# Tuning the in-plane stress of TaN (I4_1md) by biaxial strain in the (001) plane

The target is an in-plane stress of 7.97 GPa for TaN (I4_1md), with a tolerance of 2.00 GPa. The setting varied is the biaxial strain in the (001) plane. Each run uses PBEsol in Quantum ESPRESSO. Runs were possible only at the settings -2, -1, +1 and +2 %.

A first calculation at -2 % returns -19.01 GPa. The result so far is too low. It is known that more stretching needs more tensile stress. The next run therefore uses -1 %. It gives -9.12 GPa. The last two runs suggest, on a straight line, a setting of about +0.7 %. The closest available choice is +1 %, which gives 8.36 GPa. This value meets the target of 7.97 GPa within the tolerance. The search is complete.

The following table repeats each run from the text above in sequence.

| strain (%) | in-plane stress (GPa) |
|---|---|
| -2 | -19.01 |
| -1 | -9.12 |
| 1 | 8.36 |